The question was which of 11 crystals that contain aluminium came to an effective hole mass of 0.886 mₑ, within 0.010 mₑ. Candidates were calculated one after the other with SCAN in VASP. The crystal structures had been relaxed with r2SCAN before these calculations. The table below records the band gap of the candidates, taken from earlier calculations.

| candidate | band gap (eV) |
|---|---|
| AlIn2As2P (Imm2) | 0.893 |
| Al2Ga3In2BP8 (Pm) | 1.064 |
| Al2Ga4SbAs3P2 (Cm) | 0.687 |
| AlGa2InP4 (Amm2) | 1.594 |
| Al4CdAs4Te (R3m) | 0.996 |
| Al5As3P2 (I-4m2) | 1.727 |
| AlGa2As2P (Cm) | 1.646 |
| AlGaCu2Se2S2 (C2) | 1.268 |
| AlGaInBP4 (Pm) | 0.945 |
| MgZrAl2O6 (R32) | 4.358 |
| Al3InSb3As (Cm) | 0.564 |

Guide for the choice: in earlier results for crystals that contain aluminium, those with a larger band gap mostly also had a larger effective hole mass. First candidate: Al2Ga3In2BP8. Its effective hole mass came out as 0.265 mₑ. To bring the value up toward the target, a larger band gap was tried: MgZrAl2O6, at 4.358 eV, which gave 0.889 mₑ. That matched the target of 0.886 mₑ within the tolerance, and the search among crystals stopped here.